Among 15 films that contain sodium, one with a surface energy of 0.322 J/m² (tolerance 0.030 J/m²) is sought. Candidates are calculated one after the other with PET-OMat-S in UPET 0.3.1.

For each candidate, the mean nearest-neighbour distance is already known from previous calculations. The values are:

```
candidate	crystal structure	film	mean nearest-neighbour distance (Å)
NaAlO2(010)	Pna2_1	7.1 Å	1.862
Na3P(10-10)	P6_3/mmc	12.8 Å	2.767
NaLaO2(11-20)	R-3m	7.2 Å	2.277
NaGeN(11-20)	P6_3mc	9.3 Å	2.080
NaI(001)	rock salt	12.8 Å	3.208
Na2Se(110)	antifluorite	14.5 Å	2.915
NaFeAs(100)	P4/nmm	5.8 Å	2.560
NaMnP(100)	P4/nmm	9.4 Å	2.503
Ba3NaN(11-20)	P6_3/mmc	8.3 Å	3.007
NaYS2(11-20)	R-3m	8.0 Å	2.666
NaBeAs(11-20)	P6_3/mmc	7.6 Å	2.371
NaTl(001)	Fd-3m	5.8 Å	3.302
NaNdS2(11-20)	R-3m	4.1 Å	2.668
NaYbS2(11-20)	R-3m	7.7 Å	2.632
NaYInAg(110)	P4mm	10.3 Å	3.058
```

In earlier results for films that contain sodium, crystals with a larger mean nearest-neighbour distance were mostly found to have a lower surface energy. This is taken into account when selecting the next candidate.

Starting with NaI(001), we obtain a surface energy of 0.080 J/m². Since the value is too low, the next candidate is Na2Se(110), with a smaller mean nearest-neighbour distance of 2.915 Å. Its result is 0.319 J/m². This crystal is the one sought, and the search ends with two runs in total.